To find which of 9 crystals that contain samarium reached a maximum zone-centre phonon frequency without LO shift of 239.0 cm⁻¹, within 20.0 cm⁻¹, candidates were calculated singly with SevenNet-0 in SevenNet.

Earlier calculations had already given the mean nearest-neighbour distance of each candidate, as listed below.

```
candidate,structure,mean nearest-neighbour distance (Å)
LaSmCl6,P-6,2.9087
Sm2TiAlO6,R-3,2.0072
LaSm,CsCl type,3.5901
SmY2ClO4,P4/mmm,2.3800
SmMn2AlAs,I4mm,2.5625
SmYO2F2,R3m,2.3560
SmFe2Pb2,I4/mmm,2.6742
SmB5P,P4mm,1.8524
Sm2NbVO8,I-4,1.9200
```

Earlier results for crystals that contain samarium showed that those with a larger mean nearest-neighbour distance mostly had a lower maximum zone-centre phonon frequency without LO shift, and this guided the choice.

The search began with Sm2NbVO8, which gave 785.2 cm⁻¹. That was too high, so the next candidate had a larger mean nearest-neighbour distance: LaSmCl6, with 2.9087 Å. It gave 240.7 cm⁻¹. This was the crystal in question, since its value lay within the tolerance of the target.